At which biaxial strain in the (100) plane does SiO2 (rutile) have an in-plane stress of −7.14 GPa, within 1.00 GPa? Calculations with non-SCC DFTB in DFTB+ provide the answer. It is worth keeping in mind that the runs are limited to a fixed set of settings, namely -1, -0.5, +0.5 and +1 %.

We start at +0.5 % and obtain 7.13 GPa.
Our current result is too high. We know from physics that more stretching needs more tensile stress. This points to −0.5 % as the next setting, and the calculation gives −6.73 GPa.
The result therefore meets the target of −7.14 GPa within the tolerance, and we end the search.